Let's find which biaxial strain in the (001) plane brings the volume per atom of ZnBi (Pbca) to 26.481 Å³, within 0.030 Å³. The calculations use PBEsol in VASP. We can only run the calculation at a fixed set of settings, namely -0.8, 0, +0.8 and +1.6 %.

The first run, at 0 %, gives 26.275 Å³. The value so far is too low. We know that stretching a crystal usually gives it more volume, so the next setting should lie on the side that corrects this. That points to +1.6 %, which gives 26.718 Å³. If we draw a straight line through the last two runs, it reaches the target at about +0.74 %. The nearest setting we can use is +0.8 %, and that gives 26.497 Å³. This is close enough to the target of 26.481 Å³, and we can stop.